## Finding a crystal with a given bulk modulus among crystals of three elements

Exercise: which of 11 crystals of three elements has a bulk modulus of 49.42 GPa, within 5.00 GPa? The bulk modulus is calculated with PET-OMAD-S in UPET, one candidate at a time.

The table lists the volume per atom for each candidate. These values come from earlier calculations.

| candidate | structure | volume per atom (Å³) |
|---|---|---|
| Al3GaSb4 | Pm | 29.0 |
| AlAgO2 | P6_3/mmc | 11.0 |
| In6SbP5 | Cm | 26.8 |
| TiTa2B6 | R-3m | 8.8 |
| Zn2BeSe3 | I-4m2 | 20.5 |
| Zr4AlIn | P-6m2 | 20.8 |
| In4AsP3 | Cc | 26.1 |
| ZrTiSi2 | P2_1/m | 16.0 |
| AlGaCo2 | Heusler | 11.3 |
| TaRuSb | half-Heusler | 19.1 |
| Si6SnC3 | Cm | 13.7 |

To choose, we look at earlier results for crystals of three elements. There, a lower bulk modulus mostly goes with a larger volume per atom.

1. The search begins with ZrTiSi2, which gives 139.76 GPa.
2. We are too high. A crystal with a larger volume per atom should help. In4AsP3 has 26.1 Å³ and gives 61.38 GPa.
3. A linear estimate from the last two results gives a volume per atom of about 27.6 Å³. Among the crystals left, In6SbP5 is nearest, at 26.8 Å³. There we get 59.30 GPa.
4. This is too high. So we pick a crystal with a larger volume per atom: Al3GaSb4, with 29.0 Å³. It gives 50.18 GPa.

This is the crystal sought. We found it after four runs.